The task is to find, among 13 crystals of space group C2/m, a crystal whose formation energy is -2.11 eV/atom within 0.07 eV/atom. The calculations use r2SCAN in GPAW. They are done one candidate at a time.

The table gives the known mean atomic mass of each candidate:

| candidate | mean atomic mass (u) |
|---|---|
| Cd4TeSeS2 | 90.0 |
| ZnSn2O3 | 58.5 |
| TaNb2W3 | 153.0 |
| RbAu3S2 | 123.4 |
| W2SiGeO8 | 49.7 |
| AlCuIr | 94.2 |
| Hg2Pb3S5 | 118.3 |
| Mg3Te2Se | 67.8 |
| Al4GeO8 | 23.7 |
| Hf4Ti3N7 | 68.3 |
| AlGaSe3 | 66.7 |
| In3WMo2O12 | 50.7 |
| Hf2CN | 95.7 |

Earlier results for crystals of space group C2/m show a trend. Those with a higher mean atomic mass mostly have a higher formation energy. We use this to guide the choice.

The first candidate is AlCuIr. Its formation energy comes out as -0.40 eV/atom. The result is too high. Al4GeO8 has a lower mean atomic mass, namely 23.7 u. It comes out at -2.93 eV/atom. Drawing a straight line through the last two results gives about 46.5 u for the mean atomic mass. Of those left, W2SiGeO8 (49.7 u) is nearest: -2.09 eV/atom. This crystal is the one sought. The search took three runs.